Using PBE+U calculations in VASP 6.6.1, one crystal at a time, we look among 9 crystals that contain germanium for a formation energy of -1.27 eV/atom, within 0.07 eV/atom. For each candidate, the volume per atom has been calculated before, and we gather these values in the table below.

```
candidate            volume per atom (Å³)
GdPt2Ge (Pnma)                       18.9
Mn3CoGeO7 (P6_3)                     11.5
GdAu4Ge2 (P4_2/mmc)                  19.9
KFeGe3O8 (P-1)                       16.8
Tl3Fe3Ge2O7 (P-1)                    22.9
MnZnGeO4 (Pnma)                      12.2
Na2Mn3Ge5O14 (P-1)                   14.0
LiGd3GeS7 (P6_3)                     21.0
Gd4Os7Ge6 (Im-3m)                    17.6
```

Earlier results give a useful hint here. For crystals that contain germanium, a larger volume per atom mostly goes together with a higher formation energy, so we can use the volume per atom of each candidate to guide the choice. We start with KFeGe3O8, for which the calculation gives -2.07 eV/atom. We are below the target and therefore move to a larger volume per atom. For LiGd3GeS7, at 21.0 Å³, we find -1.85 eV/atom. This is too low, so we turn to a crystal with a larger volume per atom: Tl3Fe3Ge2O7, whose volume per atom is 22.9 Å³. It gives -1.29 eV/atom. The result meets the condition, so this is the crystal sought, found after three runs.